At which thickness of a film with (100) faces does the density of states near the Fermi level of MnAlGe (P4/nmm) come to 0.80 states/eV per atom, within 0.01 states/eV per atom? The question was answered with PBEsol calculations carried out in GPAW. Runs are available at 3.8, 5.8, 7.7 and 9.6 Å and at no other settings, which means the setting in question can only be one of these.

At 9.6 Å, the first value obtained is 0.56 states/eV per atom. The first run sat at one end of the available settings, and its value came out too low. That left settings on one side only, so the search moved to 7.7 Å, which gave 0.66 states/eV per atom.

Continuing in the same direction, the next run at 3.8 Å gives 0.81 states/eV per atom. The result is within the tolerance of the target, which concludes the search.